**A search through elemental crystals for a wanted energy of the first bright exciton**

The question in this part is which of 9 elemental crystals has an energy of the first bright exciton of 10.69 eV, within 0.30 eV, where the energy of the first bright exciton is calculated for one candidate at a time with HSE06+BSE in VASP. Before these calculations, the structures of the crystals had been relaxed with a different method, HSE06+D3. From earlier calculations, the refractive index at 589 nm with excitons is available for every candidate, as shown in the following table.

| candidate | refractive index at 589 nm, with excitons |
|---|---|
| S (P3_221) | 2.603 |
| Kr (hcp) | 1.452 |
| P (R-3m) | 2.359 |
| Kr (bcc) | 1.472 |
| Ne (fcc) | 1.160 |
| Ar (fcc) | 1.390 |
| N (Immm) | 1.397 |
| He (fcc) | 1.145 |
| Kr (fcc) | 1.468 |

Previous results for elemental crystals reveal a tendency for a higher refractive index at 589 nm with excitons to accompany a lower energy of the first bright exciton, and the candidates were chosen with this in mind. The search begins with Kr (hcp), for which the calculation gives 6.64 eV. Since the result is too low, I chose a crystal with a lower refractive index at 589 nm with excitons next, namely He (1.145), and it gives 15.33 eV. A straight line through the last two results puts the target at a refractive index at 589 nm with excitons of about 1.309. Of the remaining candidates, Ar comes closest with 1.390, and it gives 7.66 eV. The value is below the target, so the search moves to a candidate with a lower refractive index at 589 nm with excitons. This is Ne, whose refractive index at 589 nm with excitons is 1.160, and it gives 10.68 eV. This value is sufficiently close to the target, so this crystal is the one the search was aiming for.